Using MACE-MPA-0 calculations in MACE 0.3.16, one crystal at a time, we look among 11 crystals that contain arsenic for a maximum zone-centre phonon frequency without LO shift of 293.78 cm⁻¹, within 30.00 cm⁻¹.

The mean nearest-neighbour distance of every candidate is already known from earlier calculations, and the values are collected in the following table.

| candidate | structure | mean nearest-neighbour distance (Å) |
|---|---|---|
| Al4GaAs4P | R3m | 2.449 |
| ZnIrAs2 | R3m | 2.398 |
| LiAsP3HO10 | C2 | 1.529 |
| ScAsO4 | I4_1/a | 1.811 |
| Ga3AlAs4 | Amm2 | 2.480 |
| TaNbAsP | P3m1 | 2.546 |
| Ca2Ag2SbAs | Pmm2 | 2.819 |
| La2AsO2 | I4/mmm | 2.564 |
| NaHgAs3O6 | R3 | 1.870 |
| MgAs2O6 | C2/m | 1.754 |
| Ga4AsN3 | P-43m | 2.074 |

Earlier results for crystals that contain arsenic show that mean nearest-neighbour distance and maximum zone-centre phonon frequency without LO shift mostly move in opposite directions, so that a larger mean nearest-neighbour distance tends to go with a smaller value of maximum zone-centre phonon frequency without LO shift. We use this to guide the choice among the candidates. First we calculate TaNbAsP and obtain a maximum zone-centre phonon frequency without LO shift of 263.43 cm⁻¹. That falls short, so we pick a candidate with a smaller mean nearest-neighbour distance, namely Al4GaAs4P (2.449 Å), which yields 409.14 cm⁻¹. This is too high, so we turn to a crystal with a larger mean nearest-neighbour distance: Ga3AlAs4, whose mean nearest-neighbour distance is 2.480 Å. It gives 331.46 cm⁻¹. Having completed three runs, we can state the outcome of the exercise. The rule of the search, read against the results obtained, requires a mean nearest-neighbour distance between 2.480 Å and 2.546 Å if the crystal is to reach 293.78 cm⁻¹. Since none of the remaining candidates has a mean nearest-neighbour distance in that range, the search stops here without a match, the nearest result being 263.43 cm⁻¹ for TaNbAsP.